It was to be determined at which thickness of a film with (100) faces the band gap of Si2CN4 (Aea2) comes to 3.609 eV within 0.006 eV. Calculations were performed with CP2K 2026.2 at the PBE+D3 level. Structural relaxation had been performed with PBE before the calculations reported here. For this search, computations are limited to the settings 5.5, 8.3, 11.1 and 13.8 Å.

At 11.1 Å, a value of 3.708 eV was obtained in the first run. With the value above the target and only one run available, a second point was required. At 5.5 Å, 3.594 eV was obtained. Since the target is bracketed by the runs at 5.5 Å and 11.1 Å, 8.3 Å was chosen as an intermediate setting. It yielded 3.609 eV. The tolerance is met, and the search is concluded with three runs in total.